The aim is to find the pressure at which VW3Si4Ge4 (Imm2) has a mean nearest-neighbour distance of 2.6200 Å (within 0.0010 Å), using PBE calculations carried out with GPAW. Runs are restricted to 0, 2.5, 5 and 7.5 GPa.

The first run, at 7.5 GPa, gives 2.6019 Å. Given that pressure usually brings the atoms closer together, and that the value so far is too low, the next setting is 5 GPa. It gives 2.6105 Å. A linear estimate from the last two points puts the target near 2.2 GPa, so the next run is at 2.5 GPa, the closest available setting. It yields 2.6196 Å. That is close enough to 2.6200 Å, and the search concludes after three runs.

For reference, the runs discussed above are summarized below in chronological order.

| pressure (GPa) | mean nearest-neighbour distance (Å) |
|---|---|
| 7.5 | 2.6019 |
| 5 | 2.6105 |
| 2.5 | 2.6196 |